### Search among crystals of space group Amm2 for a set volume per atom

Which of 15 crystals of space group Amm2 has a volume per atom of 15.55 Å³, within 0.50 Å³? We calculate the volume per atom one candidate at a time with PBEsol in VASP 6.6.1. For every candidate, the mean atomic mass is known beforehand and given below.

| candidate | mean atomic mass (u) |
|---|---|
| Ge3Sn3TeSe3S2 | 83.6 |
| Ti2AlCo2Ir | 72.1 |
| Zr3CoPd2Ge3 | 84.8 |
| GaCuS2 | 49.3 |
| NaLiTa2O6 | 48.8 |
| KZr2BiO6 | 52.7 |
| ZrTiCu2 | 66.5 |
| TaPbSeO3 | 85.9 |
| Sr2HfTiO6 | 49.8 |
| WMo | 139.9 |
| MnWC2 | 65.7 |
| Al3BSb2As2 | 60.6 |
| Mg2Pb4TeSe4S | 112.7 |
| KScSn2O6 | 41.7 |
| BaB3C5 | 25.5 |

In earlier results for crystals of space group Amm2, the mean atomic mass and the volume per atom mostly rose together, with a higher mean atomic mass matching a larger volume per atom. This informs which candidate comes next. Starting with Sr2HfTiO6, we obtain 12.94 Å³. The value is short of the target, so we pick MnWC2, whose mean atomic mass is higher at 65.7 u. The calculation gives 8.97 Å³. With MnWC2, the result moved away from the target despite its mean atomic mass. The mean atomic mass is therefore not all that counts, and we continue. To raise the value, the next candidate has a higher mean atomic mass. This is Mg2Pb4TeSe4S at 112.7 u, giving 26.70 Å³. A straight line through the last two results puts the target at a mean atomic mass of about 83.1 u. Of the remaining candidates, Ge3Sn3TeSe3S2 comes nearest (83.6 u), and it gives 24.06 Å³. This is too high, so the next candidate has a lower mean atomic mass: ZrTiCu2, with 66.5 u. It gives 15.56 Å³. This is within the tolerance, so this crystal is the one sought.